# Selection by band gap among crystals that contain phosphorus

The 11 crystals that contain phosphorus are searched for a band gap of 1.022 eV, within 0.080 eV, by calculating one candidate at a time with HSE06 in VASP 6.6.1. Structures had been relaxed with r2SCAN before these calculations. Already known for all candidates is the mean atomic mass:

```
candidate          mean atomic mass (u)
In6P5N (P31m)                      71.5
B3SbP2 (Cmc2_1)                    36.0
B4PN3 (Pm)                         14.5
AlGaIn2P4 (P-42m)                  56.3
Hg3P2 (Pn-3m)                     132.7
MgSiP2 (P3m1)                      28.6
Si2BP (I-42d)                      24.5
K6SbPTe8 (Amm2)                    88.0
Ga4SbAsP2 (I-42m)                  67.2
MgSiP2 (I-42d)                     28.6
AlPbP (P3m1)                       88.4
```

Among crystals that contain phosphorus, those with a higher mean atomic mass have mostly had a smaller band gap in earlier results, and the choice of candidates follows this.

First candidate: Hg3P2, giving 0.000 eV.

This is too low, so a crystal with a lower mean atomic mass comes next: K6SbPTe8, with 88.0 u. It gives 1.051 eV.

The value falls inside the tolerance, so the search stops with this crystal.